Among 14 crystals of the Cu3Au type, a crystal with a Fermi velocity of 2.13 ×10⁵ m/s, within 0.20 ×10⁵ m/s, is sought. Candidates are calculated one after the other with LDA (VWN) in FLEUR MaX-R8.1. Relaxation of the crystal structures was carried out earlier with PBEsol.

The mean atomic mass of each candidate is already known and is listed below.

| candidate | mean atomic mass (u) |
|---|---|
| Ir3Mo | 168.2 |
| LaSn3 | 123.8 |
| MnZn3 | 62.8 |
| Fe3Sn | 71.6 |
| FeCo3 | 58.2 |
| LiAu3 | 149.5 |
| YSn3 | 111.3 |
| LiPd3 | 81.5 |
| ScPt3 | 157.5 |
| TiZn3 | 61.0 |
| Zr3Cd | 96.5 |
| Fe3Ge | 60.0 |
| ScPd3 | 91.1 |
| Cd3Ni | 99.0 |

Earlier results for crystals of the Cu3Au type show that those with a higher mean atomic mass mostly have a higher Fermi velocity. This trend is used to guide the choice of candidates.

A first calculation was made for YSn3, giving 7.05 ×10⁵ m/s. The last result lies above the target, which points to a crystal with a lower mean atomic mass. Fe3Ge, at 60.0 u, produces 2.16 ×10⁵ m/s. With this result, the crystal sought is identified, and the search is stopped.